My goal was a density of 2.5 g/cm³ for LiCl (rock salt), within 0.1 g/cm³, by adjusting the share of Cl replaced by Br. I did the calculations in VASP 6.6.1 at the LAK level. I can't choose the setting freely. The runs can be done at 0, 25, 50, 75 and 100 % and at no other values.

At 0 %, the first result was 2.2 g/cm³. The value from my first run was too low, and that run had used the last setting available in that direction. That left one side only, so I tried 25 % and got 2.5 g/cm³. This is close enough to 2.5 g/cm³, and the search ended with that run.